We want the pressure at which CaCO3 (R-3c) has a minimum direct gap of 7.399 eV, give or take 0.005 eV. The runs below use HSE06@PBE in GPAW. Before these calculations, the structures had been relaxed with a different method, r2SCAN. You can't pick an arbitrary value here. Runs are possible only at 0, 5, 10 and 20 GPa.

A first calculation at 20 GPa comes out at 7.489 eV. Too high on the first try, and that try was already at one end of the range. So the remaining candidates all lie on one side, and the next run uses 5 GPa, giving 7.438 eV. We moved toward the target but didn't reach it, so I continued to 0 GPa, which gives 7.397 eV. That is within the tolerance, so the search stops here.